This search examines 12 crystals that contain cadmium for a minimum direct gap of 0.89 eV, with a tolerance of 0.10 eV. Each candidate is calculated individually with HSE06@PBE, using GPAW 26.7.0. All structures were first relaxed using PBEsol, and the present calculations were performed on these relaxed structures.

The following table gives the known mean atomic mass for every candidate.

| candidate | structure | mean atomic mass (u) |
|---|---|---|
| CdTe | P6_222 | 120 |
| Cd2HgSe2S | Imm2 | 103 |
| MgCdTe2 | R3m | 98 |
| CdMoSiO6 | P312 | 37 |
| Cd4SeS3 | P-43m | 78 |
| ZnCd3S4 | Cm | 66 |
| ZrCdO3 | R3c | 50 |
| MgCdGe2P4 | I-4 | 51 |
| ZnCd6Te6S | Cm | 110 |
| Mg3Zn4CdO8 | Pm | 36 |
| ZnCdTeSe | P3m1 | 96 |
| ZnCd2Te3 | Cmc2_1 | 112 |

For crystals that contain cadmium, earlier results indicate that the minimum direct gap is mostly smaller where the mean atomic mass is higher. This trend is used to choose the next candidate.

The first candidate is CdMoSiO6, with a calculated minimum direct gap of 3.98 eV.

This is too high, so a crystal with a higher mean atomic mass is taken next. The choice is CdTe, with a mean atomic mass of 120 u, and it gives 0.90 eV.

This result matches the target within the tolerance, so the crystal is the one being looked for. The search required two runs.